# Finding the shear strain between [11-20] and [1-100] that gives Al10WMo (P312) a target mean nearest-neighbour distance

Here I determine, with PBE calculations in VASP, the shear strain between [11-20] and [1-100] at which Al10WMo (P312) has a mean nearest-neighbour distance of 2.7499 Å within 0.0007 Å. The available settings are 0, +2.25, +4.5 and +6.75 %, and I have no runs between them.

Starting at +2.25 %, I get 2.7519 Å. The value is too high. With only one run the direction is unknown, so I try +6.75 % next, which gives 2.7398 Å. Since the target falls between the runs at +2.25 % and +6.75 %, I run next at +4.5 % in between and get 2.7485 Å. None of the available settings gives a result within the tolerance. The target of 2.7499 Å sits between the values for +2.25 % and +4.5 %, which are neighbours. Of the two, +4.5 % is closer, at 2.7485 Å. Drawing a straight line between them, I estimate the target at about +3.6 %.